**Screening crystals of space group Immm by formation energy**

Task: among 9 crystals of space group Immm, find one with a formation energy of -2.48 eV/atom, within 0.07 eV/atom. I compute one candidate at a time, using PBEsol in CP2K.

Known mean nearest-neighbour distances of the candidates, from earlier calculations:

```
candidate  mean nearest-neighbour distance (Å)
Al2Ni                                   2.5328
PtRu3                                   2.5617
Y2TaP3O                                 2.3895
La2TaN3O                                2.1411
Sc2TaN3O                                1.9416
TiSi2GeO8                               1.8252
Sc3SN2                                  2.2333
SiGe3O8                                 1.8535
Y2TaN3O                                 2.0530
```

My choice follows earlier results for crystals of space group Immm, in which the formation energy is mostly higher where the mean nearest-neighbour distance is larger.

I start with Y2TaN3O. Its formation energy comes out at -1.95 eV/atom.

The result is above the target, so the next pick has a smaller mean nearest-neighbour distance. That is SiGe3O8, with 1.8535 Å, and it gives -1.89 eV/atom.

Against expectation, SiGe3O8 ends up further from the target. Other things besides the mean nearest-neighbour distance matter. I carry on. To bring the value down, the next pick had a smaller mean nearest-neighbour distance. It was TiSi2GeO8, whose mean nearest-neighbour distance was 1.8252 Å, and the result was -2.50 eV/atom.

The search ends with TiSi2GeO8: -2.50 eV/atom.